The uniaxial stress of Ba2YTaO6 (P4/mmm) as a function of strain along [110] under uniaxial stress

The task is to find the strain along [110] under uniaxial stress at which Ba2YTaO6 (P4/mmm) has a uniaxial stress of 2.3 GPa, to within 0.5 GPa. The calculations use PBEsol in VASP. Only the settings -2, -1, +1 and +2 % are available for runs.

The first run, at +2 %, gives 4.8 GPa.

It is known that more stretching needs more tensile stress. The value so far is too high, so the next run uses +1 %, with a result of 2.6 GPa.

This meets the target of 2.3 GPa within the tolerance, and the search stops.